### Which of the films with (11-20) faces that contain chlorine comes closest to the wanted ionisation energy

This page tracks a search through 12 films with (11-20) faces that contain chlorine for an ionisation energy of 3.025 eV within 0.100 eV, with each candidate calculated separately in VASP at the PBEsol level. Earlier calculations already give the band gap of each candidate, as listed in the table below.

```
candidate           crystal structure   film  band gap (eV)
Cd2H2BrClO2(11-20)               P3m1  7.4 Å           2.80
Tl2BrCl(11-20)                   R-3m  9.1 Å           2.85
Cs2TiPCl(11-20)                 P-6m2  4.3 Å           0.19
Mg2PCl(11-20)                   P-6m2  9.0 Å           1.75
Mg2AsCl(11-20)                    R3m  6.5 Å           0.64
NaAgBrCl(11-20)                   R3m  4.1 Å           2.70
Ag2BrCl(11-20)                   R-3m  7.9 Å           0.97
K5Br2Cl3(11-20)                  R-3m  4.5 Å           4.37
PbHCl(11-20)                 P6_3/mmc  5.9 Å           0.54
LiInAsCl(11-20)                   R3m  4.2 Å           2.15
GeSnPCl(11-20)                    R3m  5.9 Å           0.35
Li2HCl(11-20)                    R-3m  5.0 Å           3.27
```

Earlier results for films with (11-20) faces that contain chlorine show that those with a larger band gap mostly have a higher ionisation energy, and this guides which candidate to try next. Starting with K5Br2Cl3(11-20), the ionisation energy is 5.875 eV. That is too high, so a crystal with a smaller band gap is next: Ag2BrCl(11-20), whose band gap is 0.97 eV. It gives 5.643 eV. Because the result is too high, we choose Cs2TiPCl(11-20) next, whose band gap of 0.19 eV is smaller. Its value is 2.546 eV. A straight line through the last two results puts the target at a band gap of about 0.31 eV. Of the remaining candidates, GeSnPCl(11-20) comes nearest with 0.35 eV, and it gives 4.835 eV. The search is closed without a match. In the course of four runs, the computed results and the search rule together indicated that the crystal we want should have a band gap between 0.19 eV and 0.35 eV, yet none of the candidates still left to try has a band gap in that span. The closest we came was with Cs2TiPCl(11-20), at 2.546 eV.